# Screening crystals of three elements for a chosen effective hole mass

Out of 14 crystals of three elements, we want the one with an effective hole mass of 1.670 mₑ, within 0.090 mₑ. Candidates are calculated in turn with PBEsol, using SIESTA 5.4.2. Before these calculations, the structures had been relaxed with r2SCAN.

The table shows the minimum direct gap of every candidate, taken from earlier calculations.

```
candidate           minimum direct gap (eV)
ScInO3 (R3m)                          2.128
GaB3P4 (Cm)                           0.757
BiSbO3 (R-3)                          2.350
LiTaN2 (R-3m)                         1.833
Nb8Ag2O21 (C2/m)                      1.752
ScBiO3 (R3m)                          1.413
LaNbO4 (Cmmm)                         2.271
ScIn3C3 (P6_3/mmc)                    0.490
AlInAs2 (P-4m2)                       0.789
Ga2HgS4 (I-4)                         1.767
HfSnO4 (I4_1/a)                       3.134
AlGa7N8 (Cm)                          2.178
MgZn4O5 (Imm2)                        1.155
ScTa3O9 (Pnma)                        2.633
```

In earlier results for crystals of three elements, the effective hole mass was mostly larger where the minimum direct gap was larger. This tells us which candidate to try next.

1. For BiSbO3, the first candidate, the effective hole mass is 1.282 mₑ.
2. Since that is too low, we choose ScTa3O9, with a larger minimum direct gap of 2.633 eV, and obtain 1.623 mₑ.

The search stops with this crystal, since it is the one we were looking for.